Calculations with LDA in PySCF determine which biaxial strain in the (001) plane brings the minimum direct gap of HfTiSi2O8 (I-4m2) to 2.630 eV, within 0.020 eV. The structures used here come from a prior relaxation with PBE. The settings at which a run can be performed are -2.4, -1.2, 0, +1.2 and +2.4 %, and no intermediate values are available.

Starting point: +2.4 %, with a result of 2.324 eV. Because the starting setting lies at the edge of the range and its result is too low, the remaining settings all lie on one side. Of these, 0 % is run next and yields 2.522 eV. By a linear estimate through the last two points, the target lies at about -1.3 %. The next run uses -1.2 % and yields 2.638 eV. The result matches 2.630 eV within the tolerance. The search ends here.